How the biaxial strain in the (0001) plane can be chosen to give GeC (wurtzite) a set volume per atom

For GeC (wurtzite), we look for the biaxial strain in the (0001) plane that brings the volume per atom to 12.197 Å³, allowing a deviation of 0.030 Å³, and we do so by running PBEsol calculations in GPAW. We should keep in mind that runs are possible only at -1, 0, +1 and +2 %.

The first run, at −1 %, gives 11.775 Å³. We know that stretching a crystal usually gives it more volume. With the current value too low, this points us toward 0 %, and the run there gives 11.985 Å³. Fitting a straight line to the last two points, we expect the target at about +1.0 %, so the next run is at +1 %, the nearest available setting. It yields 12.198 Å³. At +1 % we have 12.198 Å³, close enough to 12.197 Å³, and the search is complete after three runs.

The table below collects all of the runs just described, listed in the order in which they were carried out.

| strain (%) | volume per atom (Å³) |
|---|---|
| −1 | 11.775 |
| 0 | 11.985 |
| 1 | 12.198 |